To find a minimum direct gap of 2.088 eV within 0.030 eV among 8 crystals that contain arsenic, we calculated the candidates one at a time with PBE+D3(BJ) in ABINIT 10.8.3. The structures used here come from an earlier relaxation with PBE. The candidates and their known values of mean atomic mass are listed below.

| candidate | structure | mean atomic mass (u) |
|---|---|---|
| GaAlAs2 | P3m1 | 62 |
| Al4SbAs2P | Pmm2 | 51 |
| Al2AsP | R3m | 40 |
| Sr4As2O | I4/mmm | 74 |
| Ga2AsP | R3m | 61 |
| CaCd2As2 | P-3m1 | 83 |
| Ca2Mg4Bi3As | Cm | 88 |
| Al3Sb2As | Imm2 | 67 |

For crystals that contain arsenic, earlier results point to a rule: a higher mean atomic mass usually means a smaller minimum direct gap. That guides the choice of candidates.

1. Starting with Ca2Mg4Bi3As, we get 0.452 eV.
2. Since that is too low, we pick Al2AsP, whose mean atomic mass is lower at 40 u. Its result is 2.105 eV.

That matches the target of 2.088 eV, so the search ends here.